## Formation energy search among crystals of space group Imm2 that contain carbon

Goal: a formation energy of 0.70 eV/atom, within 0.07 eV/atom, among 17 crystals of space group Imm2 that contain carbon. Method PBEsol, program SIESTA 5.4.2, one crystal per run.

From earlier calculations, volume per atom is already available for each candidate:

```
candidate,volume per atom (Å³)
Zr3Ge4Sn2C,25.4
Ge3Sn4C3,20.2
TiTa3WC5,10.6
Ta4Nb4PC7,11.9
Ge4Sn2Pb3C,28.1
GeSnC,17.5
Cd2WC2,18.5
Si3Ge4Sn2C,21.6
Si8GeC,18.2
GeSn8C,29.7
GePb8C,34.4
Si3GeC2,13.1
NbCd2C2,18.6
Ta3NbWC5,10.8
HfTa3WC5,11.0
Ta3VWC5,10.5
Cd2ReC2,18.5
```

Guide for the search: in earlier results for crystals of space group Imm2 that contain carbon, formation energy mostly rises with volume per atom, a larger volume per atom going with a higher formation energy.

Began with Si8GeC, which gives 0.18 eV/atom.

Below target, so larger volume per atom next: Zr3Ge4Sn2C, volume per atom 25.4 Å³, gives 0.32 eV/atom.

To bring the result up, GeSn8C is calculated next, with a larger volume per atom of 29.7 Å³. It gives 0.35 eV/atom.

This is too low, so the next candidate has a larger volume per atom: GePb8C, with 34.4 Å³. It gives 0.68 eV/atom.

This crystal fits. No further candidates checked.